Among 10 crystals of three elements, one is wanted with a minimum direct gap of 1.44 eV, give or take 0.10 eV. The minimum direct gap comes from optB88-vdW calculations in Quantum ESPRESSO 7.5, run for one candidate at a time. Before these calculations, all structures had been relaxed with PBEsol. Below is the mean atomic mass of each candidate, known beforehand.

| candidate | structure | mean atomic mass (u) |
|---|---|---|
| HfSn3O8 | Cmmm | 55 |
| GaAl3As4 | Pmm2 | 56 |
| LaCO | C2/m | 56 |
| HfTi3O8 | Cmmm | 38 |
| InTlS2 | P6_3/mmc | 96 |
| ZnCO3 | R-3c | 25 |
| CdSn4S5 | I4 | 75 |
| Sc2AlN3 | P-3m1 | 26 |
| ZrHfO4 | P-4m2 | 56 |
| Sc2GaN3 | P-3m1 | 34 |

For crystals of three elements, earlier results point to a simple pattern: the mean atomic mass and the minimum direct gap tend to move in opposite directions. A higher mean atomic mass mostly means a smaller minimum direct gap, and the choice follows from that.

The first candidate is HfSn3O8, and its minimum direct gap comes out as 1.95 eV. Since the result is above the target, a crystal with a higher mean atomic mass comes next. GaAl3As4, at 56 u, gives 1.38 eV. This is the crystal that was being looked for, so the search ends here.